**Screening crystals of space group Immm by net spin moment per atom**

We search 13 crystals of space group Immm for a net spin moment per atom of 1.7 μB, within 0.2 μB, using PBE+U calculations in VASP, one candidate after another.

From earlier calculations, the volume per atom is already known for each candidate:

| candidate | volume per atom (Å³) |
|---|---|
| Gd3Ga8Au3 | 19.5 |
| Ba3Mn2O5 | 17.5 |
| Sr3Mn2O5 | 15.3 |
| Eu12Rh5Sb | 30.5 |
| Gd3Ni4Si2P2 | 16.4 |
| Gd3Ga8Cu3 | 18.2 |
| GdNi10Si2 | 12.1 |
| Ca3Mn2O5 | 13.2 |
| Eu6TlFeNi | 33.0 |
| EuFe6Re6 | 15.0 |
| Ba2GdInTl10 | 32.4 |
| MnCd2O3 | 12.9 |
| Sr2VCu2O5 | 13.4 |

For crystals of space group Immm, the volume per atom and the net spin moment per atom mostly rise together in earlier results, with a larger volume per atom going with a larger net spin moment per atom. The choice below follows this. We start with Ca3Mn2O5. Its net spin moment per atom comes out as 0.8 μB. Too low. A larger volume per atom is needed, so Ba3Mn2O5 (17.5 Å³) is next, giving 0.9 μB. Since the result is too low, we pick a crystal with a larger volume per atom, namely Gd3Ga8Au3 (19.5 Å³), and get 1.5 μB. That is within the tolerance, so this crystal is the answer, found after three runs.